We had 9 crystals of space group Fmm2 and wanted one with a band gap of 5.43 eV, give or take 0.20 eV. Each candidate took its own PBE calculation in GPAW, one after the other. All the crystal structures had been relaxed beforehand with r2SCAN, and those were the structures the calculations used.

The mean atomic mass of every candidate was already known and was listed as follows.

| candidate | mean atomic mass (u) |
|---|---|
| Al3Cu2Pt | 67.19 |
| Al3Cu2Ir | 66.71 |
| Al3Cu2Rh | 51.82 |
| ZnIn2Te2Se2 | 101.17 |
| Si3GeO8 | 23.74 |
| Si3CO8 | 18.69 |
| Si3SnO8 | 27.58 |
| ZrSi3O8 | 25.29 |
| Al3Cu2Ru | 51.52 |

The choice was guided by earlier results for crystals of space group Fmm2, where those with a higher mean atomic mass mostly had a smaller band gap. We started with Al3Cu2Rh, which gave 0.00 eV. Since the result was below the target, we moved to a lower mean atomic mass and took Si3CO8 (18.69 u), which gave 5.46 eV. So this crystal was the one, and the search ended.